Goal: a mean nearest-neighbour distance of 2.36 Å, within 0.03 Å, among 13 crystals of space group I4/mmm. Method PBEsol, program VASP, one crystal per run. Table of candidates with mean atomic mass, known in advance:

```
candidate   mean atomic mass (u)
Ta2NbCo12W                  84.1
Al2CoRu                     53.5
YAg2P2                      73.3
MgAl2O4                     20.3
CsAuBr3                    113.9
WMo2                       125.2
SrAg2Ge2                    89.7
LaCu2PS2                    60.2
CdPb3Te4                   155.6
CaFe2P2                     42.7
Al3Sb                       50.7
LaRh2Ge2                    98.0
AuSn3                      138.3
```

Guide for the search: in earlier results for crystals of space group I4/mmm, mean nearest-neighbour distance mostly rises with mean atomic mass, a higher mean atomic mass going with a larger mean nearest-neighbour distance.

Began with MgAl2O4, which gives 1.76 Å. Below target, so higher mean atomic mass next: SrAg2Ge2, mean atomic mass 89.7 u, gives 2.71 Å. Estimate by straight line: mean atomic mass ≈ 64.1 u. Next LaCu2PS2 (60.2 u): 2.49 Å. Linear estimate puts the mean atomic mass at about 42.8 u, so CaFe2P2 (42.7 u) is next. It gives 2.35 Å. This is the crystal sought. Search closed.